The question is which biaxial strain in the (001) plane gives InN (rock salt) a volume per atom of 13.28 Å³, within 0.02 Å³. Runs at several settings with PBE in VASP answer it. For reference, the available settings are -0.75, 0, +0.75 and +1.5 %, and no others.

A first run is made at 0 %. The result is 13.05 Å³. The current value is too low. From physics, stretching a crystal usually gives it more volume, so the search steps to +1.5 %. This gives 13.27 Å³. That is close enough to the target of 13.28 Å³, and the search stops here.